The question is which of 14 crystals that contain rhodium reaches a maximum zone-centre phonon frequency without LO shift of 441 cm⁻¹, within 9 cm⁻¹. We answer it by calculating one candidate after the other with r2SCAN in GPAW 26.7.0.

The following table gives the mean atomic mass of all candidates, known before the search begins.

| candidate | mean atomic mass (u) |
|---|---|
| NbRh3 (Cu3Au type) | 100 |
| Li2GaRh (F-43m) | 47 |
| Al2Rh (antifluorite) | 52 |
| CaRh2 (cubic Laves) | 82 |
| LiRh2As (Heusler) | 72 |
| SrRh2 (cubic Laves) | 98 |
| Al2RhIr (P4/mmm) | 87 |
| AlRh (CsCl type) | 65 |
| Rh2S3 (R-3c) | 60 |
| Rh3Pb2Te2 (R-3m) | 140 |
| YRh2Si2 (I4/mmm) | 70 |
| Al3Rh (Cu3Au type) | 46 |
| Al2Rh (P4/mmm) | 52 |
| YRh (CsCl type) | 96 |

To choose the next candidate, we use a trend seen in earlier results for crystals that contain rhodium: where the mean atomic mass is higher, the maximum zone-centre phonon frequency without LO shift is mostly lower.

Our first candidate, AlRh, has a maximum zone-centre phonon frequency without LO shift of 286 cm⁻¹. The value lies below the target. Moving to a lower mean atomic mass, we calculate Li2GaRh, whose mean atomic mass is 47 u, and get 436 cm⁻¹. This is the crystal we were looking for, and the search ends here after two runs.